### The mean nearest-neighbour distance of ZnS (zinc blende) and the pressure needed to reach a given value

We now ask at which pressure the mean nearest-neighbour distance of ZnS (zinc blende) reaches 2.289 Å, to within 0.005 Å, and we answer this with calculations using CHGNet 0.3.0 in the chgnet package. In answering this, we are restricted to the settings at which a run can be made, namely 0, 3, 6, 9 and 12 GPa.

At 0 GPa, the first calculation gives a value of 2.359 Å. We know that pressure usually brings the atoms closer together. With the current value too high, this points us toward 3 GPa, and the run there gives 2.333 Å. By a linear estimate from the last two runs, the target should lie at about 8.1 GPa. The run at 9 GPa, the nearest setting available, gives 2.287 Å. This meets the target of 2.289 Å within the tolerance, which brings the search to an end.

All of the runs described above appear in the table below, which keeps them in the order in which they were made.

```
pressure (GPa)  mean nearest-neighbour distance (Å)
0                                             2.359
3                                             2.333
9                                             2.287
```